# Biaxial strain in the (10-10) plane as a handle on the mean nearest-neighbour distance of Mn4HgPb (P-6m2)

The question is at which biaxial strain in the (10-10) plane the mean nearest-neighbour distance of Mn4HgPb (P-6m2) reaches 2.6021 Å, within 0.0020 Å. I answered it with PBEsol calculations in VASP 6.6.1. The calculations can only be done at -2.4, -1.2, 0, +1.2 and +2.4 %. Any answer has to come from that set.

Starting at 0 %, the result is 2.6225 Å. As the value is too high and stretching a crystal usually moves its atoms apart, the search shifts to -1.2 %. That run gave 2.6112 Å. Going by a straight line through the previous two points, the target should be near -2.2 %. At -2.4 %, the nearest setting on offer, the result is 2.6023 Å. Good enough, as it's inside the tolerance, and the search ends there.